Searching among crystals that contain tantalum for a target volume per atom

Task: among 11 crystals that contain tantalum, find one with a volume per atom of 15.123 Å³ to within 0.200 Å³. Candidates are calculated one after another with PBEsol in CP2K 2026.2. We already have the mean atomic mass for all candidates, listed here:

| candidate | mean atomic mass (u) |
|---|---|
| TiTa2Al9 (Fmmm) | 54.4 |
| LaYTaNbO8 (C2) | 52.5 |
| Ca2TaBiO6 (C2/m) | 56.6 |
| Ta2NbN3 (R32) | 82.8 |
| TaPtSi4 (Amm2) | 81.4 |
| YTaO4 (Cmc2_1) | 55.6 |
| Ta4CoP (P4/mcc) | 135.6 |
| Ta2Se5 (C2/m) | 108.1 |
| K2TaNbO6 (P4/mmm) | 44.8 |
| TaNb3 (Fm-3m) | 114.9 |
| SrCaTaGaO6 (I-4) | 47.4 |

Earlier results for crystals that contain tantalum show that those with a higher mean atomic mass mostly have a larger volume per atom, which helps pick the next candidate.

YTaO4 goes first and gives 12.890 Å³. Below target. Next is Ca2TaBiO6, with a higher mean atomic mass (56.6 u). Result: 13.981 Å³. Too low, so we chose TaPtSi4, with a higher mean atomic mass of 81.4 u. It gives 14.363 Å³. From a straight line through the last two results, we'd want a mean atomic mass near 130.7 u. Ta4CoP comes nearest (135.6 u) and gives 15.245 Å³. This one fits 15.123 Å³ within the tolerance, so the search ends here after four runs.